This search looks for the strain along [1-100] under uniaxial stress that brings the minimum direct gap of Ga3InSe2S2 (P3m1) to 0.811 eV. A deviation of up to 0.020 eV is accepted. All runs use PBE+D3(BJ) in the unnamed plane-wave code. The set of possible settings was limited to -1.5, 0, +1.5 and +3 %.

The first run, at 0 %, gives 0.943 eV. The result is above the target. With only one point, the direction is unknown. A run at +3 % gives 0.693 eV. A straight line through the last two runs reaches the target at about +1.6 %. The nearest available setting is +1.5 %. It gives 0.821 eV. The tolerance is met, and the search stops after three runs.